For MoSe2 (P6_3/mmc), the biaxial strain in the (11-20) plane that gives a refractive index at 589 nm of 4.704, within 0.006, is sought with r2SCAN+D3(BJ) calculations in VASP. Available settings for runs: 0, +0.8, +1.6 and +2.4 %, and none in between.

Run one: 0 %, with 4.791. The first run used the extreme setting and gave a value that is too high, so only settings on one side remain. The next is +1.6 %, which gives 4.704. This is within tolerance of the target, 4.704, and the search ends after two runs.